At what biaxial strain in the (100) plane does SiGe3O8 (P2/m) reach a volume per atom of 9.347 Å³, to within 0.020 Å³? Calculations with rigid-ion Morse in LAMMPS 22 Jul 2025 answer this. The set of possible runs is fixed: -1, 0, +1 and +2 %.

Starting at 0 %, the result is 9.135 Å³. So far the result is too low, and we know that stretching a crystal usually gives it more volume. That points to +1 % as the next setting. It gives 9.241 Å³. A straight line through the last two runs reaches the target at about +2.0 %. The nearest available setting is +2 %, which gives 9.347 Å³. This meets the target of 9.347 Å³ within the tolerance, so no further runs are needed.